**Finding the biaxial strain in the (001) plane that gives ScPO4 (I4_1/amd) a target minimum direct gap**

For ScPO4 (I4_1/amd), we search for the biaxial strain in the (001) plane that gives a minimum direct gap of 5.253 eV within 0.020 eV, using LAK in VASP 6.6.1. The calculations start from structures already relaxed with PBE. Runs exist only at the following settings: -1, 0, +1 and +2 %.

A first run at 0 % returns 5.464 eV.

Too high, but one run leaves the direction unknown. We therefore run at +1 %, which yields 5.362 eV.

A straight line through the last two runs reaches the target at about +2.1 %. The nearest available setting is +2 %, which gives 5.263 eV.

This lies within the tolerance, so the search stops.

The table below gives each run in the sequence in which it took place.

| strain (%) | minimum direct gap (eV) |
|---|---|
| 0 | 5.464 |
| 1 | 5.362 |
| 2 | 5.263 |